The thickness of a film with (110) faces required for CoCu2 (fluorite) to have a maximum atomic spin moment of 1.825 μB, within a tolerance of 0.001 μB, is found through a series of PBE calculations in VASP 6.6.1. Runs can be carried out at 3.9, 5.9, 7.8 and 9.8 Å, and at no other setting.

A first calculation at 5.9 Å yields 1.742 μB. This value is too low, and a single run does not show which direction to take, so a second run is made at 7.8 Å. It gives 1.823 μB.

Continuing in the same direction, the next run at 9.8 Å gives 1.825 μB. The result therefore matches the target of 1.825 μB within the tolerance, and no further runs are needed.

All runs described above appear in the table below, in the order of their execution.

```
thickness (Å)  max. spin moment of an atom (μB)
5.9                                       1.742
7.8                                       1.823
9.8                                       1.825
```